We look for the pressure at which WMoP2Br2 (P-6m2) has a density of 7.571 g/cm³, within 0.010 g/cm³, using rev-vdW-DF2 calculations in VASP 6.6.1. Calculations are available only at the following settings: 0, 0.5, 1 and 2 GPa.

We start at 0 GPa and obtain 7.453 g/cm³.
So far the result is too low. It is known that pressure raises the density. The search therefore continues with 0.5 GPa and obtains 7.511 g/cm³.
The linear estimate from the last two runs is about 1.02 GPa. We take 1 GPa, the nearest setting available, and obtain 7.565 g/cm³.
The result is close enough to the target of 7.571 g/cm³, and the search stops here.